Which of 12 crystals of two elements has a minimum direct gap of 4.98 eV, within 0.10 eV? The minimum direct gap is calculated with HSE06@PBE in GPAW, one candidate at a time. Geometries come from a prior relaxation with rVV10. Already available for each candidate is its mean atomic mass, as follows.

```
candidate,mean atomic mass (u)
PbBr2 (R-3m),122
BN (P6_3/mmc),12
PbBr2 (CdI2 type),122
AlN (P6_3/mmc),20
SnO (Pmn2_1),67
GeS (Pnma),52
MoO3 (Pnma),36
GaN (P6_3/mmc),42
GeTe (rock salt),100
WTe2 (P6_3/mmc),146
GaP (P6_3/mmc),50
SnS (Pnma),75
```

The choice rests on earlier results for crystals of two elements, in which a higher mean atomic mass mostly comes with a smaller minimum direct gap. First up is WTe2, with a result of 1.41 eV. The value falls short, so the next candidate has a lower mean atomic mass: MoO3 (36 u), giving 4.33 eV. The last two results, joined by a straight line, suggest a mean atomic mass of about 12 u. Among the remaining crystals, BN at 12 u is closest. It gives 4.92 eV. It is therefore the crystal that was sought, and no further candidates need checking.